Calculations with PBE+D3(BJ) in VASP are performed on one candidate at a time to find which of 11 crystals of space group Cmc2_1 has a minimum direct gap of 2.414 eV, within 0.200 eV. As a starting point, the mean nearest-neighbour distance of each candidate, as determined in earlier calculations, is shown below.

```
candidate  mean nearest-neighbour distance (Å)
In2Te5                                  2.8305
HfGeTe4                                 2.7440
In3BN4                                  1.8568
AlHO2                                   1.4504
MgSn2O3                                 2.0736
BrF3                                    1.8767
H2O                                     1.0087
SiP                                     2.2633
Al3BN4                                  1.7280
ScHS2                                   1.9481
SnO                                     2.1680
```

Among crystals of space group Cmc2_1, a larger mean nearest-neighbour distance has been found in earlier results to go mostly with a smaller minimum direct gap, and the selection was guided accordingly. For SnO, the first crystal calculated, the minimum direct gap comes out as 1.523 eV. The value is too low, and ScHS2, having a smaller mean nearest-neighbour distance of 1.9481 Å, is therefore examined. It gives 1.643 eV. The result lies below the target. Accordingly, Al3BN4, whose mean nearest-neighbour distance of 1.7280 Å is smaller, is calculated next and gives 3.895 eV. A linear estimate from the two most recent results suggests a mean nearest-neighbour distance of roughly 1.8727 Å. The closest candidate left is BrF3, at 1.8767 Å, which yields 2.279 eV. This crystal is therefore the one that was sought, and the search was concluded after four runs.